For YIn4N5 (I4/m), the biaxial strain in the (001) plane giving a band gap of 0.970 eV within 0.020 eV is sought by calculation (r2SCAN, VASP 6.6.1). Runs can be set up at -1.5, -0.75, 0, +0.75 and +1.5 %. Intermediate settings are not possible.

Run 1, at 0 %, gives 0.925 eV. Result too low, direction unknown from one point. Run at -1.5 % gives 1.101 eV. The results at -1.5 % and 0 % enclose the target. At -0.75 %, in between, the value is 1.012 eV. The target 0.970 eV falls between the results of the neighbouring settings -0.75 % and 0 %. Neither is within tolerance. Best available: -0.75 %, 1.012 eV. By linear interpolation the target would be reached near -0.39 %.